# Screening crystals that contain magnesium by band gap

The task is to pick from 12 crystals that contain magnesium the one whose band gap is 2.0 eV, to within 0.1 eV. Each candidate in turn is calculated with r2SCAN0, using VASP 6.6.1. The geometries come from an earlier relaxation with PBEsol. The mean atomic mass of every candidate is known in advance. It is listed below.

<table>
<tr><th>candidate</th><th>mean atomic mass (u)</th></tr>
<tr><td>MgCoO2 (Pmc2_1)</td><td>28.81</td></tr>
<tr><td>MgZn2CdO4 (P3m1)</td><td>41.43</td></tr>
<tr><td>MgTiO3 (R-3)</td><td>24.03</td></tr>
<tr><td>Na2MgGeO4 (Pmm2)</td><td>25.86</td></tr>
<tr><td>MgCdGe2O6 (R3)</td><td>37.80</td></tr>
<tr><td>MgCdO2 (P-4m2)</td><td>42.18</td></tr>
<tr><td>MgTiSe3 (R-3)</td><td>61.82</td></tr>
<tr><td>MgPb2Se2S (Immm)</td><td>104.78</td></tr>
<tr><td>Mg3Sb2 (P-3m1)</td><td>63.29</td></tr>
<tr><td>Mg2TeS (P3m1)</td><td>52.07</td></tr>
<tr><td>MgCdS2 (P3m1)</td><td>50.21</td></tr>
<tr><td>Mg3As2 (P-3m1)</td><td>44.55</td></tr>
</table>

A guide for crystals that contain magnesium: when the mean atomic mass is higher, the band gap is mostly smaller. Earlier results show this.

1. Starting with Mg3Sb2, we obtain 1.5 eV.
2. The value is too low. Next comes Mg2TeS, whose mean atomic mass is lower, at 52.07 u. It gives 3.4 eV.
3. With a straight line through the last two results, we expect the target near a mean atomic mass of 60.34 u. We take MgTiSe3 (61.82 u) and get 1.9 eV.

So this crystal is the one. The search took three runs.